# SiC (P3m1): reaching a set mean nearest-neighbour distance by adjusting strain along [1-100] under uniaxial stress

My target is a mean nearest-neighbour distance of 1.8811 Å for SiC (P3m1), with a tolerance of 0.0008 Å. I vary the strain along [1-100] under uniaxial stress and calculate each setting with EDIP in LAMMPS 22 Jul 2025. I have set up calculations at -1.6, -0.8, 0, +0.8 and +1.6 % only. Settings between these values are not possible.

I started at 0 %, which gives 1.8889 Å. The value so far was too high. Since stretching a crystal usually moves its atoms apart, I moved to −1.6 %, on the side this points to, and obtained 1.8737 Å. The linear estimate from the last two runs is about −0.82 %. At −0.8 %, the nearest setting I can use, the result is 1.8813 Å. With that, the target of 1.8811 Å is met within the tolerance, after three runs in total.